# Data on BiSBr (Pnma): biaxial strain in the (100) plane and the resulting maximum zone-centre phonon frequency without LO shift

The aim is to find the biaxial strain in the (100) plane at which the maximum zone-centre phonon frequency without LO shift of BiSBr (Pnma) reaches 293.6 cm⁻¹, to within 1.0 cm⁻¹. The maximum zone-centre phonon frequency without LO shift is calculated with PBE+D3(BJ) in VASP 6.6.1. Calculations are available only at the following settings: -4.5, -3, -1.5 and 0 %.

Starting at 0 %, the result is 285.6 cm⁻¹. The search proceeds to −1.5 % and obtains 287.6 cm⁻¹. This follows from the first run, made at the edge of the range, having returned too low a value, which left only one side to explore. Continuing in the same direction, the next run is made at −3 %, and gives 290.7 cm⁻¹. On a straight line through the two latest runs, the target falls at about −4.4 %. At −4.5 %, the nearest setting, the value is 295.5 cm⁻¹. No setting meets the tolerance. The neighbouring settings −4.5 % and −3 % give results on either side of the target of 293.6 cm⁻¹, but neither is close enough. The nearer is −4.5 %, at 295.5 cm⁻¹, and linear interpolation between the two places the target at about −3.9 %.